The aim is to find which of 11 crystals of space group Cmmm has a formation energy of −1.4715 eV/atom, to within 0.0800 eV/atom. The formation energy is calculated for one candidate at a time with PBEsol in GPAW. Previously calculated values of the mean nearest-neighbour distance are as follows for each candidate.

```
candidate    mean nearest-neighbour distance (Å)
CdSn2Pb3Te6                                 3.09
NbWO4                                       1.99
SnSiO4                                      1.84
Au7Pd                                       2.85
BaCd2S3                                     2.63
SrPt3O6                                     2.04
CaMgScGe2                                   2.74
MgZnH2F2                                    1.90
WSiGe                                       2.63
CdSn2Pb3S6                                  2.78
CdSn2Pb3Se6                                 2.90
```

The choice is guided by earlier results for crystals of space group Cmmm: in these, the formation energy is mostly higher where the mean nearest-neighbour distance is larger.

First, CdSn2Pb3Te6 is calculated: −0.3078 eV/atom. As the result is too high, the search moves to a smaller mean nearest-neighbour distance, choosing WSiGe (2.63 Å). This gives −0.2150 eV/atom. WSiGe goes against the expected trend, moving the result away from the target. Other factors besides the mean nearest-neighbour distance must matter. As the result is too high, the search moves to a smaller mean nearest-neighbour distance, choosing MgZnH2F2 (1.90 Å). This gives −1.4690 eV/atom. This is the crystal that matches −1.4715 eV/atom, so the search finishes here.